Exercise: at which biaxial strain in the (0001) plane does the volume per atom of TiS2 (CdI2 type) reach 17.49 Å³, within 0.09 Å³? We answer this with calculations using PBE+D3(BJ) in GPAW 26.7.0. The runs can be done at -3, -1.5, 0, +1.5 and +3 %. No other settings are possible.

First, a run at 0 %. This gives 17.93 Å³. We have a value that is too high. It is known that stretching a crystal usually gives it more volume. This points to −1.5 % as the next setting. That run gives 17.51 Å³. This is within the tolerance, so the search ends.